Among 8 nitrogen-doped crystals, one with a maximum gap near the Fermi level of 2.71 eV within 0.10 eV is sought. Each candidate is calculated separately using r2SCAN+D4 in the unnamed plane-wave code. Values of the change in volume per atom from earlier calculations are available for the candidates and are summarised below.

| candidate | crystal structure | defect | change in volume (%) |
|---|---|---|---|
| Mg2SiO4 | P-3m1 | N-doped, cell of 42 atoms | 0.66 |
| Al4SbAs2P | P-42m | N-doped, cell of 64 atoms | -1.97 |
| CdHClO | P6_3mc | N-doped, cell of 32 atoms | 0.37 |
| MgO | rock salt | N-doped, cell of 32 atoms | 1.01 |
| CaC2 | C2/m | N-doped, cell of 24 atoms | -1.46 |
| Si2CO6 | C2 | N-doped, cell of 54 atoms | 1.27 |
| ZnSe2O5 | Pbcn | N-doped, cell of 32 atoms | 0.20 |
| MgZn3O4 | P3m1 | N-doped, cell of 32 atoms | 0.20 |

For nitrogen-doped crystals, earlier results indicate that the maximum gap near the Fermi level is mostly larger when the change in volume per atom is larger. This rule guided the next choice.

For the first candidate, N-doped Mg2SiO4, the result is 4.64 eV. Too high a value calls for a smaller change in volume per atom. The next candidate, N-doped CaC2 with -1.46 %, gives 2.28 eV. Since the value is too low, the next candidate should have a larger change in volume per atom. N-doped ZnSe2O5 (0.20 %) is chosen and gives 2.71 eV. This crystal is therefore the one that was looked for.